Adjustment of the biaxial strain in the (001) plane to reach a chosen density for ZnTe (zinc blende)

At what biaxial strain in the (001) plane does the density of ZnTe (zinc blende) reach 5.354 g/cm³, to within 0.004 g/cm³? This is answered with a series of LAK calculations in VASP 6.6.1. The workflow supports runs at the following settings only: -1.5, -1, -0.5 and 0 %.

We start at 0 %, which gives 5.302 g/cm³. At this point the result is too low. It is known that stretching a crystal usually lowers its density, so the search moves to -0.5 %, obtaining 5.326 g/cm³.

A straight line through the last two runs reaches the target at about -1.08 %. The nearest available setting is -1 %, which gives 5.355 g/cm³. This meets the target of 5.354 g/cm³ within the tolerance, which concludes the search.

All runs from this workflow are summarised in the following table, in order of execution.

```
strain (%)  density (g/cm³)
0                     5.302
-0.5                  5.326
-1                    5.355
```